## Strain normal to the plane of V6PdPt (P4/mmm) as a function of biaxial strain in the (001) plane

We want the biaxial strain in the (001) plane at which V6PdPt (P4/mmm) has a strain normal to the plane of −1.42 %, give or take 0.10 %. I used PBE in VASP to find it. At the moment the only settings I can compute are -1, -0.5, +0.5 and +1 %.

The first run, at −1 %, gives 1.51 %. The current value is too high. The relevant fact here is that a crystal that is stretched in a plane usually gets thinner across it. Following it, the next setting is −0.5 %. That run gives 0.74 %.

The linear estimate from the last two runs is about +0.90 %. I used +1 %, the closest setting, and got −1.43 %. That is close enough to the target of −1.42 %, and I stopped there.